**Which of the crystals that contain aluminium reaches a target transverse speed of sound**

Candidates from a set of 10 crystals that contain aluminium are calculated one at a time with PBEsol in GPAW, until one shows a transverse speed of sound of 3.9 km/s within 0.1 km/s.

For every candidate, the mean atomic mass is already known and appears in the following table.

| candidate | structure | mean atomic mass (u) |
|---|---|---|
| Al3AsP2 | P3m1 | 36 |
| Al3SbAs2 | Imm2 | 59 |
| Al2InSbP2 | I-4m2 | 59 |
| Al2Ru | antifluorite | 52 |
| Al5SbAs4 | Imm2 | 56 |
| GaAlSb2 | P-4m2 | 85 |
| AlGa3In2As6 | C222 | 76 |
| Al2Au | antifluorite | 84 |
| CaAl2Se4 | I-4 | 59 |
| AlIn3As4 | Pmm2 | 84 |

Earlier results for crystals that contain aluminium show that those with a higher mean atomic mass mostly have a lower transverse speed of sound, and this trend guides the choice among the candidates.

A first calculation for CaAl2Se4 gives 2.0 km/s.

Being below the target, this points to a crystal with a lower mean atomic mass, and Al3AsP2, at 36 u, yields 3.9 km/s.

The result identifies this crystal as the one sought.